I looked for the biaxial strain in the (10-10) plane at which BaAgAs (P6_3/mmc) has a strain normal to the plane of −1.351 %, within 0.200 %. The runs used MACE-MPA-0 in MACE 0.3.16. The calculations can only be done at -3, -1.5, +1.5 and +3 %, so those are the values to pick from.

First I tried −3 %. The result was 1.792 %. We are too high at this point. It is known that a crystal that is stretched in a plane usually gets thinner across it. That points to +1.5 %, which gives −0.707 %. A straight line through the two latest results hits the target near +2.7 %. The nearest setting is +3 %, and there the result was −1.347 %. This lies within the tolerance of the target. The search took three runs.